**A target work function among films with (0001) faces that contain gold**

We ask which of 9 films with (0001) faces that contain gold has a work function of 5.24 eV, within 0.07 eV. We compute the work function for one candidate at a time with PBEsol in SIESTA 5.4.2. Earlier calculations give the mean nearest-neighbour distance of each candidate, as listed below.

```
candidate        crystal structure                     film  mean nearest-neighbour distance (Å)
Mg7In2Au3(0001)                  –  13 Å, In at the surface                               2.7750
AgAu2(0001)                      –   7 Å, Au at the surface                               2.8642
Au(0001)                  P6_3/mmc                   16.7 Å                               2.8921
Mg2AuHg(0001)                    –   8 Å, Hg at the surface                               2.7521
Mg2InAu(0001)                    –   8 Å, In at the surface                               2.7784
Mg7Ag2Au3(0001)                  –  13 Å, Ag at the surface                               2.6835
Mg2AgAu(0001)                    –   8 Å, Ag at the surface                               2.6872
Mg7Au3Hg2(0001)                  –  13 Å, Hg at the surface                               2.7225
Mg3Au(0001)                      –   8 Å, Mg at the surface                               2.7724
```

Earlier results for films with (0001) faces that contain gold show that a larger mean nearest-neighbour distance mostly goes with a larger work function. This trend guides the choice of candidates.

We start with Mg7Au3Hg2(0001), which gives 3.20 eV.

The value lies below the target, so we move to a larger mean nearest-neighbour distance. Au(0001) has 2.8921 Å and gives 5.27 eV.

The target is met by Au(0001), with 5.27 eV. The search used two runs in total.